The aim is to locate the biaxial strain in the (11-20) plane for which the mean nearest-neighbour distance of Cu3TeS3Cl (R3m) comes to 2.327 Å within 0.001 Å, using PBE in the unnamed code. Only -0.5, 0, +0.5 and +1 % are available as settings for the runs.

A first calculation at 0 % comes out at 2.331 Å.

The value so far is too high, and since stretching a crystal usually moves its atoms apart, the next setting to try is -0.5 %, which gives 2.327 Å. The result is within the tolerance, which ends the search after two runs.